The question is at which thickness of a hydrogen-capped film with (001) faces the ionisation energy of Si (diamond) reaches 5.541 eV, within 0.040 eV. Calculations with HSE06 in VASP answer it. The calculations used structures relaxed earlier with PBE. No runs can be made at settings other than 4.1, 6.8, 9.6 and 12.3 Å.

A first run at 12.3 Å gives 5.406 eV. Run 1 used the outermost setting. The value was below the target. Settings past this end do not exist. The search therefore continues inward with 6.8 Å. This run gives 5.784 eV. The target is enclosed by the runs at 6.8 Å and 12.3 Å. The next run is placed at 9.6 Å. The result is 5.547 eV. This matches the target of 5.541 eV closely enough. The search ends.